At which biaxial strain in its plane does the film height of Hf3TaSe2S6 (single layer) reach 3.18 Å, within 0.01 Å? To answer this I ran calculations with MACE-MPA-0 in MACE 0.3.16. Only the settings 0, +1.5, +3 and +6 % can be run, and no values in between.

The starting point was +3 %, where the result was 3.14 Å. Since the value was too low and the direction was not yet known, I made a second run at 0 %, obtaining 3.23 Å. A linear estimate from the last two runs places the target at about +1.7 %. I ran the nearest available setting, +1.5 %, and obtained 3.18 Å. With this result the target is met within the tolerance, after three runs.